This memo records a search for the pressure at which ZrTi2VSi4 (Pmmm) has a lattice parameter b of 4.25 Å, within 0.01 Å, using r2SCAN in VASP. Runs are available only at the following settings: 0, 3, 6 and 12 GPa.

The search starts at 12 GPa, which gives 4.17 Å. Pressure usually shortens the lattice parameters. With the value too low, this points to 6 GPa as the next setting. Result: 4.25 Å. This is within tolerance of the target, and the search ends.